Controlling the density of VCoSi (Pnma) through the biaxial strain in the (001) plane

We searched for the biaxial strain in the (001) plane that brought the density of VCoSi (Pnma) to 6.574 g/cm³, within 0.008 g/cm³, using PET-OMAD-S calculations performed with UPET 0.3.1. The grid of settings comprised -1, -0.5, 0, +0.5 and +1 % only.

The first run, at 0 %, gave 6.549 g/cm³.

The result was too low. It is known that stretching a crystal usually lowers its density. The search therefore moved to -0.5 %, and this run gave 6.591 g/cm³.

Between -0.5 % and 0 %, two adjacent settings, the results enclosed the target of 6.574 g/cm³, but neither came within the tolerance. The closer of the two was -0.5 %, which gave 6.591 g/cm³. By linear interpolation, the target would be reached at about -0.30 %.